# Tuning the volume per atom of AgF (rock salt) through the biaxial strain in the (001) plane

The question was what biaxial strain in the (001) plane brings the volume per atom of AgF (rock salt) to 15.889 Å³, give or take 0.010 Å³. I searched for the answer with PBE in ABINIT. Runs are possible only at 0, +0.75, +1.5 and +2.25 %.

Starting at 0 %, I got a value of 15.806 Å³. The value so far was too low. Since stretching a crystal usually gives it more volume, I knew which side to go to, and the next run at +0.75 % gave 15.858 Å³. A linear estimate from the two latest runs gives about +1.20 %. The nearest available setting is +1.5 %, and there the result was 15.933 Å³. I ended without a setting that works. +0.75 % and +1.5 % are adjacent settings whose results bracket 15.889 Å³, yet both miss the tolerance. +0.75 % comes closest at 15.858 Å³, and interpolating linearly puts the target near +1.06 %.